**A search over crystals of space group C2/m for a given volume per atom**

Among 15 crystals of space group C2/m, one is sought with a volume per atom of 31.6 Å³, within 0.4 Å³. Since each volume per atom must be calculated with PBE+D3(BJ) in VASP, the candidates are taken one by one.

The candidates and their known mean atomic mass are as follows.

<table>
<tr><th>candidate</th><th>mean atomic mass (u)</th></tr>
<tr><td>GaAuCl4</td><td>68.1</td></tr>
<tr><td>PdPtSe2</td><td>114.9</td></tr>
<tr><td>NbWS4</td><td>67.5</td></tr>
<tr><td>HfTeS</td><td>112.7</td></tr>
<tr><td>Hf2VS6</td><td>66.7</td></tr>
<tr><td>Ti2NbSe6</td><td>73.6</td></tr>
<tr><td>InS</td><td>73.4</td></tr>
<tr><td>GaSbTe2Se</td><td>105.1</td></tr>
<tr><td>ZnS3N</td><td>35.1</td></tr>
<tr><td>Sb2S3</td><td>67.9</td></tr>
<tr><td>HfTaSi2O8</td><td>45.3</td></tr>
<tr><td>Se</td><td>79.0</td></tr>
<tr><td>MgHgTe10</td><td>125.1</td></tr>
<tr><td>In4Te4SeS</td><td>108.1</td></tr>
<tr><td>InAuCl4</td><td>75.6</td></tr>
</table>

Among crystals of space group C2/m, a higher mean atomic mass has mostly been found together with a larger volume per atom in earlier results. The search makes use of this.

The search opens with GaAuCl4. Its volume per atom is 23.5 Å³. Since the value lies below the target, PdPtSe2 follows, with its higher mean atomic mass of 114.9 u. It yields 19.1 Å³. The calculation for PdPtSe2 does not follow the rule of thumb, since it moved away from the target. The mean atomic mass alone is therefore not decisive, and the search continues. Since the value lies below the target, MgHgTe10 follows, with its higher mean atomic mass of 125.1 u. It yields 31.5 Å³. This crystal is therefore the one that was sought, and the search ends here.